This search looks for the biaxial strain in the (010) plane that brings the density of Si3GeC6 (Cm) to 3.872 g/cm³, to within 0.010 g/cm³, using PBE in GPAW 26.7.0. Runs are available at -2.4, -1.2, 0, +1.2 and +2.4 % and at no other settings.

To begin with, a run at 0 % gives 3.836 g/cm³. It is known that stretching a crystal usually lowers its density. Since the value found so far is too low, the search shifts accordingly to -1.2 %, where the result is 3.875 g/cm³. This is within the tolerance of the target value, so no further runs are needed.